Progress report: biaxial strain in the (11-20) plane and the isotopically pure lattice thermal conductivity at 300 K of B2SbAs (R3m)

My target is an isotopically pure lattice thermal conductivity at 300 K of 199.53 W/(m K) for B2SbAs (R3m), with a tolerance of 6.00 W/(m K). I vary the biaxial strain in the (11-20) plane and calculate each setting with PET-MAD-S 1.6 in UPET. Runs are possible only at 0, +1.5, +3 and +4.5 %, so the answer has to come from these settings.

I started at 0 %, which gives 316.44 W/(m K). Since the first value, taken at one end of the available settings, was too high, the remaining candidates all lie on a single side. Next comes +3 %, and it gives 260.57 W/(m K). The direction was right, but the step was too short. The next run, further on at +4.5 %, gives 201.18 W/(m K). That is close enough to the target of 199.53 W/(m K), and the search ends here.